Selecting from crystals of space group I4_1/a that contain oxygen by band gap

Among 14 crystals of space group I4_1/a that contain oxygen, the search is for one with a band gap of 3.50 eV within 0.10 eV, using PBEsol calculations in GPAW, one candidate at a time.

For each candidate, the mean nearest-neighbour distance is already known from earlier calculations:

| candidate | mean nearest-neighbour distance (Å) |
|---|---|
| ZnCu2O4 | 1.877 |
| ZnAu2O4 | 2.034 |
| CaSeO4 | 1.793 |
| HfNbO4 | 2.003 |
| KBrO4 | 1.850 |
| SnSiO4 | 1.741 |
| LuVO4 | 1.821 |
| TaBiO4 | 1.973 |
| CaMoO4 | 1.879 |
| BiAsO4 | 1.840 |
| BiVO4 | 1.842 |
| BaTeO4 | 1.978 |
| KClO4 | 1.693 |
| Au2PbO4 | 2.112 |

For crystals of space group I4_1/a that contain oxygen, earlier results point to a link: a larger mean nearest-neighbour distance usually comes with a smaller band gap. The search uses this as a guide.

The first candidate is CaMoO4, with a band gap of 3.38 eV. With the result too low, ZnCu2O4 is chosen for its smaller mean nearest-neighbour distance of 1.877 Å. It yields 0.59 eV. Against the rule of thumb, ZnCu2O4 takes the result further from the target. The mean nearest-neighbour distance alone does not decide, and the search goes on. Since the result is below the target, the next candidate has a smaller mean nearest-neighbour distance. The choice is KClO4 (1.693 Å), which gives 5.53 eV. A straight line through the last two results puts the target at a mean nearest-neighbour distance of about 1.769 Å. Of those left, CaSeO4 comes nearest (1.793 Å), and it gives 3.48 eV. The target of 3.50 eV is met by CaSeO4, at 3.48 eV, after four runs.